The effective electron mass was to come to 0.22 mₑ, within 0.01 mₑ, for one of 8 crystals of 5 elements. The candidates were calculated singly with PBE+D3(BJ) in VASP 6.6.1. Relaxation of the structures had been done with PBEsol, ahead of the calculations listed here. The candidates, with their band gap from earlier calculations, were as follows.

| candidate | structure | band gap (eV) |
|---|---|---|
| Rb3Ge3I6BrCl2 | Cm | 0.521 |
| Cs2AgBiIBr5 | I4mm | 1.044 |
| Zn5CdTeSeS4 | Cm | 1.035 |
| Li3AlGa2S3O3 | P1 | 2.465 |
| ZnHgSeSO8 | Pm | 1.859 |
| Li3AlGa2SO5 | P1 | 3.186 |
| Rb3Ge3I6Br2Cl | Cm | 0.566 |
| Li2Ga4CuAgS8 | Amm2 | 1.225 |

The choice was guided by earlier results for crystals of 5 elements, in which a larger band gap mostly went with a larger effective electron mass.

The first candidate was Rb3Ge3I6BrCl2, with an effective electron mass of 0.10 mₑ. The result was too low. Next came Zn5CdTeSeS4, with a larger band gap of 1.035 eV, which gave 0.14 mₑ. A straight line through the last two results put the target at a band gap of about 2.063 eV. Of the candidates left, ZnHgSeSO8 came nearest, at 1.859 eV, and gave 0.37 mₑ. From the last two results, a linear estimate placed the target near a band gap of 1.322 eV. The candidate closest to this, Li2Ga4CuAgS8 with 1.225 eV, gave 0.22 mₑ. This crystal met the target within the tolerance, so the search ended here.